The question is at which pressure the density of HfTiTa2Si4 (Pmmm) reaches 10.121 g/cm³, within 0.050 g/cm³. This can be answered with calculations using PET-OMat-S in UPET. The set of settings is fixed at 0, 5, 10, 15 and 20 GPa, and runs outside that set are not possible.

The first calculation is at 0 GPa and yields 9.075 g/cm³. The value so far is too low. Since pressure raises the density, the next setting to try is 5 GPa, which gives 9.376 g/cm³. Still short of the target, though moving the right way, so I continued to 15 GPa, which gives 9.893 g/cm³. Drawing a straight line through the last two points puts the target near 19.4 GPa. I used 20 GPa, the closest available setting, and got 10.129 g/cm³. That counts as a match for the target, and the search is finished after four runs.

To keep track, this table collects each run mentioned above in chronological order.

```
pressure (GPa),density (g/cm³)
0,9.075
5,9.376
15,9.893
20,10.129
```